**Adjustment of biaxial strain in the (0001) plane toward a set mean nearest-neighbour distance for Ga2TeSe (R3m)**

At which biaxial strain in the (0001) plane does the mean nearest-neighbour distance of Ga2TeSe (R3m) come to 2.499 Å, within 0.001 Å? This was answered with MACE-MPA-0+D3(BJ) calculations in MACE 0.3.16. Runs were possible only at -1.5, -1, -0.5 and 0 %.

The first run, at -1 %, gave 2.492 Å. It is known that stretching a crystal usually moves its atoms apart. Because the current value was too low, 0 % was chosen next. It gave 2.499 Å. As this lay within the tolerance, the search stopped here, having used two runs.